Which of the crystals of space group Pmn2_1 reaches the wanted Debye temperature

We searched 10 crystals of space group Pmn2_1 for one with a Debye temperature of 447 K, to within 10 K. Candidates were calculated one after the other with PET-MAD-S 1.6+D3(BJ) in UPET.

For each candidate, the volume per atom is already known from earlier calculations, as listed below.

| candidate | volume per atom (Å³) |
|---|---|
| In2SeS | 25.24 |
| In2TeS | 27.77 |
| Ga3In3Sb2As2P2 | 26.13 |
| RuAsP | 15.48 |
| LiAgH2 | 10.36 |
| ZrTiPt2Si2 | 15.36 |
| Cd2TeSe | 31.34 |
| NbIrS | 17.88 |
| IrPS | 15.53 |
| NbVO5 | 13.04 |

Earlier results for crystals of space group Pmn2_1 show that those with a larger volume per atom mostly have a lower Debye temperature. We use this to guide the choice of candidates. The first candidate is ZrTiPt2Si2, whose Debye temperature comes out as 388 K. Too low a value calls for a smaller volume per atom. The next candidate is NbVO5, at 13.04 Å³, and it gives 447 K. With this result, the crystal is identified after two runs.